### Finding the biaxial strain in the (0001) plane that gives AlGa2As2P (P3m1) the wanted density

We look for the biaxial strain in the (0001) plane at which AlGa2As2P (P3m1) has a density of 4.237 g/cm³, within 0.006 g/cm³, and run GFN1-xTB calculations in tblite 0.8.0 to find it. We pick the answer from -1, -0.5, 0, +0.5 and +1 %, because those are the only settings we can run.

Starting at 0 %, we obtain 4.226 g/cm³. The current value is too low. Physics tells us that stretching a crystal usually lowers its density. On that basis we pick −0.5 % next and get 4.255 g/cm³. Between −0.5 % and 0 % there is no further setting to try, and neither result falls within the tolerance of the target. The best we have is 0 %, which gives 4.226 g/cm³. Interpolating linearly, 4.237 g/cm³ would lie at about −0.19 %.